**Searching crystals that contain tungsten for a chosen density of states near the Fermi level**

Among 10 crystals that contain tungsten, one with a density of states near the Fermi level of 0.505 states/eV per atom is sought. The tolerance is 0.020 states/eV per atom. Calculations run one by one with SIESTA 5.4.2 and WC. The crystal structures had been relaxed beforehand with PBEsol.

The candidates and their known mean atomic masses are listed below.

<table>
<tr><th>candidate</th><th>structure</th><th>mean atomic mass (u)</th></tr>
<tr><td>Co2RhW</td><td>P4/mmm</td><td>101.2</td></tr>
<tr><td>K2WCl6</td><td>Fm-3m</td><td>52.7</td></tr>
<tr><td>TiWBC</td><td>R3m</td><td>63.6</td></tr>
<tr><td>TiWO4</td><td>I-4m2</td><td>49.3</td></tr>
<tr><td>CuWPb2O6</td><td>Fm-3m</td><td>75.8</td></tr>
<tr><td>Mg2WB6</td><td>P6/mmm</td><td>33.0</td></tr>
<tr><td>ZrTiW2Si4</td><td>Pm</td><td>77.4</td></tr>
<tr><td>W3Mo2N5</td><td>Amm2</td><td>81.3</td></tr>
<tr><td>Ti2WMoSi4</td><td>Pmm2</td><td>61.0</td></tr>
<tr><td>TiWCN</td><td>R3m</td><td>64.4</td></tr>
</table>

Earlier results for crystals that contain tungsten show a trend. Those with a higher mean atomic mass mostly have a higher density of states near the Fermi level. This guides the choice of candidate.

The search starts with TiWO4. The result is 0.300 states/eV per atom. The result falls short. Next comes TiWCN, with a higher mean atomic mass of 64.4 u. The calculation gives 0.331 states/eV per atom. A result that is too low calls for a higher mean atomic mass. The candidate CuWPb2O6 has 75.8 u. It yields 0.390 states/eV per atom. The linear estimate from the last two results is a mean atomic mass of roughly 98.0 u. Co2RhW, with 101.2 u, is the closest of those left, and its result is 0.761 states/eV per atom. If the last two results are joined by a straight line, the target corresponds to a mean atomic mass of roughly 83.7 u. Among those not yet calculated, W3Mo2N5 (81.3 u) is nearest, and the result is 0.510 states/eV per atom. This result meets the target of 0.505 states/eV per atom. The search ends with this crystal.